**Adjusting the pressure to obtain a given band gap in W2Te3Se (P3m1)**

I looked for the pressure at which the band gap of W2Te3Se (P3m1) reaches 0.881 eV, within 0.010 eV, by calculating it with HSE06@PBE in GPAW 26.7.0. Prior to these calculations, the crystal structures were relaxed with PBE+D3(BJ). Only 0, 1.5, 3 and 4.5 GPa can be used as settings.

A first run at 0 GPa results in 1.037 eV.
First run: an extreme setting, and the value is too high. There is nothing further out in that direction, so the search moves the other way. 3 GPa gives 0.879 eV.
This is within the tolerance of the target, so I stopped the search here.
By interpolation between the runs, the value of exactly 0.881 eV corresponds to roughly 2.96 GPa.